### Worked example: choosing from crystals that contain tungsten by elastic constant C12

Which of 11 crystals that contain tungsten has an elastic constant C12 of 44.42 GPa, to within 1.00 GPa? The elastic constant C12 is calculated with PBE+D3(BJ) in the unnamed plane-wave code, one candidate at a time. The following table lists the formation energy of the candidates, as found in earlier calculations.

```
candidate    structure  formation energy (eV/atom)
W2Se3S           P-3m1                     -0.6531
WMoSeS3           P3m1                     -0.8818
WPI             P6_3mc                      0.0071
NbWMo2S8         P-6m2                     -1.0301
W2Mo2TeSe6S       P3m1                     -0.5922
Ta2W2O11          R-3m                     -2.4551
NbWSeS3           P3m1                     -0.9637
WMoS4            P-6m2                     -0.9884
WMoO4            P-3m1                     -1.8926
WMoSe4           P-6m2                     -0.6202
TaNbW2Se4S4      P-6m2                     -0.8770
```

Among crystals that contain tungsten, a higher formation energy has mostly gone with a lower elastic constant C12 in earlier results, and this guides which candidate to try.

1. The first candidate is NbWSeS3, whose elastic constant C12 comes out at 52.25 GPa.
2. That is too high, so we turn to a crystal with a higher formation energy: TaNbW2Se4S4, whose formation energy is -0.8770 eV/atom. It gives 48.77 GPa.
3. Too high, so a higher formation energy is wanted. We take W2Se3S (-0.6531 eV/atom), which yields 40.33 GPa.

Taking the results so far together with the rule that has guided the search, the crystal we are looking for should have a formation energy between -0.8770 eV/atom and -0.6531 eV/atom. None of the candidates not yet tried falls within that range, so the search ends here. The closest result was that of W2Se3S, at 40.33 GPa.